Which of 12 iodine-doped crystals has a substitution energy of 1.08 eV, within 0.10 eV? The substitution energy is calculated with r2SCAN+rVV10 in the unnamed plane-wave code, one candidate at a time.

Earlier calculations give the distance to the site's neighbours of each candidate:

```
candidate   crystal structure                                                               defect  mean distance to neighbours (Å)
Mo3TeSeS4                  Cm                                            I-doped, cell of 45 atoms                             2.73
CuBSe2                  I-42d                                            I-doped, cell of 32 atoms                             2.45
SnS2                CdI2 type  I-doped, +1.6% biaxial strain in the (0001) plane, cell of 27 atoms                             3.01
GeS2                 P4_2/nmc                                            I-doped, cell of 24 atoms                             2.71
NbW3Se8                 P-6m2                                            I-doped, cell of 36 atoms                             2.80
Pd2Te2SeS                P3m1                                            I-doped, cell of 36 atoms                             2.86
TaWSe2S2                 P3m1                                            I-doped, cell of 24 atoms                             2.76
Hf2PtS6                 P-3m1                                            I-doped, cell of 36 atoms                             2.93
InGe2SbTe5               P3m1                                            I-doped, cell of 36 atoms                             3.28
Zr3TiTe7Se               P3m1                                            I-doped, cell of 36 atoms                             3.00
Pb3SeS2                I4/mmm                                            I-doped, cell of 30 atoms                             3.26
GeS                      Pnma                                            I-doped, cell of 32 atoms                             2.95
```

Earlier results for iodine-doped crystals show that those with a larger distance to the site's neighbours mostly have a lower substitution energy. This guides the choice among the candidates. For the first candidate, I-doped Zr3TiTe7Se, the substitution energy comes out as -0.49 eV. The result is too low. A crystal with a smaller distance to the site's neighbours follows, I-doped GeS2 at 2.71 Å, and gives 1.54 eV. This is too high, so the next candidate has a larger distance to the site's neighbours: I-doped NbW3Se8, at 2.80 Å. It gives 1.69 eV. For I-doped NbW3Se8, the result moved the wrong way. The distance to the site's neighbours is therefore not the only guide. To lower the result, a crystal with a larger distance to the site's neighbours is taken: I-doped Hf2PtS6 (2.93 Å). Its result is 1.13 eV. Its result meets the target of 1.08 eV within the tolerance, and the search among the crystals ends.